### Determination of the biaxial strain in the (001) plane that gives V3C2F (P-4m2) the required density

The aim is to find the biaxial strain in the (001) plane at which the density of V3C2F (P-4m2) reaches 5.372 g/cm³, within 0.020 g/cm³. This is determined by calculations with PBE in VASP. The set of admissible settings is restricted to -2.4, -1.2, 0, +1.2 and +2.4 %.

A first calculation is carried out at 0 %. It gives 5.216 g/cm³. The present value is too low. As stretching a crystal usually lowers its density, the appropriate next setting is -1.2 %. The calculation at this setting gives 5.295 g/cm³. The straight line through the two latest results crosses the target at about -2.4 %. Accordingly, the next run is made at -2.4 %, the closest available setting. It gives 5.374 g/cm³. This is sufficiently close to 5.372 g/cm³, and the search concludes at this point.